For SrInSn (P6_3/mmc), the share of In replaced by Al is sought at which its formation energy comes to -0.5437 eV/atom, within 0.0050 eV/atom, by means of PET-MAD-S 1.6 calculations performed with UPET. Calculations are available only at 0, 25, 50, 75 and 100 %, so the answer can be given only in terms of these settings.

The first run, at 0 %, gives -0.6309 eV/atom.

With the first run at one end of the range producing a value that was too low, only settings lying on one side were left to examine. Of these, 50 % came next, and the result was -0.5700 eV/atom.

Drawing a straight line through the two most recent runs places the target at roughly 72 %, so the next run is made at the nearest available setting, 75 %, and gives -0.5469 eV/atom.

The result is thus within the tolerance, which concludes the search after three runs.